**Finding the thickness of a film with (100) faces that gives NiAs2 (Pnnm) a chosen mean nearest-neighbour distance**

This section looks for the thickness of a film with (100) faces at which the mean nearest-neighbour distance of NiAs2 (Pnnm) comes to 2.2833 Å (to within 0.0020 Å). The calculations use PBEsol in Quantum ESPRESSO. Calculations can be run only at the following settings: 4.7, 7.1, 9.5 and 11.8 Å.

We begin at 11.8 Å, which gives 2.2955 Å. With the first setting already at the limit of the range and its result too high, every remaining candidate lies on one side. Next in line is 7.1 Å, with a result of 2.2804 Å. As the target lies between the results for 7.1 Å and 11.8 Å, a run at 9.5 Å, between them, comes next. It gives 2.2845 Å. Since this is close enough to 2.2833 Å, the search ends at this point.